Selecting from crystals of four elements by band gap

Using rSCAN in Quantum ESPRESSO 7.5, we calculate the band gap of 9 crystals of four elements one after the other until one reaches 1.1 eV within 0.2 eV. The geometries rest on r2SCAN, with which we relax each crystal before the calculations reported here. The following table lists the mean atomic mass of each candidate, which is known beforehand.

\begin{tabular}{lr}
\hline
candidate & mean atomic mass (u) \\
\hline
Na4WMoO8 (F-43m) & 35.7 \\
BaCa3Zr4O12 (P-42m) & 40.7 \\
ZrWMoN3 (Cmc2\_1) & 68.8 \\
ZrHfTi2O8 (P2) & 41.1 \\
HfTiTa2Si8 (P2) & 67.7 \\
Sr2HfTiO6 (Amm2) & 49.8 \\
TiTaNb2C4 (P2/m) & 57.8 \\
Na2TaNbS6 (R3) & 51.2 \\
Sr2MgWO6 (I4/m) & 47.9 \\
\hline
\end{tabular}

The choice of the next candidate follows a trend seen in earlier results for crystals of four elements: a higher mean atomic mass mostly comes with a smaller band gap.

1. A first calculation, for Sr2HfTiO6, returns 3.0 eV.
2. Too high a value calls for a higher mean atomic mass. With 57.8 u, TiTaNb2C4 fits, and its calculation yields 0.0 eV.
3. The last two results, joined by a straight line, point to a mean atomic mass of about 54.9 u. Of the candidates left, Na2TaNbS6 (51.2 u) comes closest, and its calculation returns 1.2 eV.

With this crystal the search reaches its goal. It takes three runs in all.